### Tuning the maximum zone-centre phonon frequency without LO shift of SnSiO4 (Cmmm) by adjusting the biaxial strain in the (001) plane

We want to find the biaxial strain in the (001) plane at which SnSiO4 (Cmmm) has a maximum zone-centre phonon frequency without LO shift of 792.56 cm⁻¹, allowing a tolerance of 2.00 cm⁻¹. The calculations use PBE in VASP. Only the settings 0, +0.8, +1.6 and +2.4 % were available for the runs.

We begin at 0 %, which yields 807.13 cm⁻¹.

The starting setting was at one end of the range, and the value it produced is too high. This leaves only settings on one side to try. We therefore continue with +1.6 %, which yields 776.21 cm⁻¹.

Based on a linear estimate through the last two runs, the target should lie at about +0.75 %. At +0.8 %, the nearest available setting, the result is 791.50 cm⁻¹.

This is within the tolerance of the target, so the search ends here.

The table below lists all runs described above, in the order in which they were made.

| strain (%) | max. phonon at Γ, no LO shift (cm⁻¹) |
|---|---|
| 0 | 807.13 |
| 1.6 | 776.21 |
| 0.8 | 791.50 |